The question is which biaxial strain in the (0001) plane gives YHSe (P-6m2) a mean nearest-neighbour distance of 2.493 Å, to within 0.002 Å. I answered it with PET-OMat-S calculations in UPET 0.3.1. Runs are only available at 0, +0.5, +1 and +1.5 %.

First run at 0 %, result 2.468 Å. The value is too low, and since stretching a crystal usually moves its atoms apart, the next run uses +1 %. It gives 2.487 Å. Drawing a straight line through the last two results gives about +1.32 %. At +1.5 %, the closest setting, the result is 2.497 Å. There is no setting that hits 2.493 Å. It falls between the results of the adjacent settings +1 % and +1.5 %, both outside the tolerance. Closest: +1.5 %, with 2.497 Å. By linear interpolation the target corresponds to about +1.30 %.

Every run above is in the table below, in the order it was made.

```
strain (%),mean nearest-neighbour distance (Å)
0,2.468
1,2.487
1.5,2.497
```